### Finding the thickness of a film with (10-10) faces that gives Cs2ZrF6 (P-3m1) the wanted electron affinity

The task is to determine the thickness of a film with (10-10) faces that brings the electron affinity of Cs2ZrF6 (P-3m1) to 0.670 eV ± 0.004 eV, by calculations with LDA in CP2K. Only the settings 5.4, 10.7, 16.1 and 21.4 Å can be computed.

Starting at 10.7 Å, the calculation returns 0.715 eV. The value is above the target, but the direction of change is not yet known. At 21.4 Å, a second run gives 0.667 eV. The search ends here, after two runs. The result is within the tolerance.